The question is simple: for which thickness of a film with (100) faces does the mean nearest-neighbour distance of RuO2 (rutile) come to 1.917 Å, within a margin of 0.002 Å? Calculations with PBEsol in VASP supply the answer. The choice is limited, as the calculations can be carried out only at 4.5, 6.7, 8.9 and 11.2 Å.

We begin at 8.9 Å, which yields 1.911 Å.

That is too low, and a single run does not show which way to go, so a second is made at 4.5 Å. It gives 1.888 Å.

That was the wrong direction, so the next run is on the other side, at 11.2 Å, and gives 1.918 Å.

That lies within the tolerance, and no further runs are needed.

Below, the runs are listed one by one, in the same order as they were performed.

| thickness (Å) | mean nearest-neighbour distance (Å) |
|---|---|
| 8.9 | 1.911 |
| 4.5 | 1.888 |
| 11.2 | 1.918 |